Question: which of 11 crystals of space group P3m1 has a basal-plane Drude plasma energy of 4.148 eV, within 0.200 eV? The basal-plane Drude plasma energy is calculated for one candidate at a time, with PBEsol in the unnamed code.

Each candidate already has a calculated volume per atom. These are:

| candidate | volume per atom (Å³) |
|---|---|
| HfNbN | 14.2 |
| AgAuPd2Sn | 18.4 |
| AlRu | 14.1 |
| TiNbN | 12.7 |
| ZrNbN | 14.6 |
| Al3CuPt | 15.3 |
| Cu2AuSn | 16.4 |
| InCuAuSn | 20.0 |
| HfMoC | 13.8 |
| TiAl2Ag | 16.2 |
| ZrWC | 14.1 |

For crystals of space group P3m1, earlier results link a larger volume per atom with a higher basal-plane Drude plasma energy in most cases. Candidates are picked with this in mind. Beginning with Cu2AuSn gives 8.393 eV. To bring the value down, TiNbN is chosen (volume per atom 12.7 Å³, smaller). Result: 2.216 eV. Linear estimate: target at a volume per atom near 13.9 Å³. Of the remaining candidates, HfMoC at 13.8 Å³ comes closest. Result: 2.555 eV. To bring the value up, ZrNbN is chosen (volume per atom 14.6 Å³, larger). Result: 2.618 eV. The result lies below the target. The next candidate therefore has a larger volume per atom: TiAl2Ag, at 16.2 Å³, which gives 3.874 eV. Stopping here. Between 16.2 Å³ and 16.4 Å³ is where the volume per atom of the wanted crystal should be, judging by the results and the search rule, yet every remaining candidate falls outside that range. TiAl2Ag came closest, with 3.874 eV. The target was 4.148 eV.